At which strain along [1-100] under uniaxial stress does the band gap of Sn3N4 (P31c) come to 0.338 eV, within 0.010 eV? Calculations with PBEsol in the unnamed plane-wave code answer this. The settings that can be run are -2.4, -1.2, 0, +1.2 and +2.4 %, and nothing in between.

The search begins at 0 %, which gives 0.292 eV.

With the result below the target and only one run done, the direction is unclear. A run at +1.2 % gives 0.239 eV.

A straight line through the last two runs reaches the target at about −1.0 %. The nearest available setting is −1.2 %, which gives 0.333 eV.

That is close enough to 0.338 eV to lie within the tolerance, so the search stops after three runs.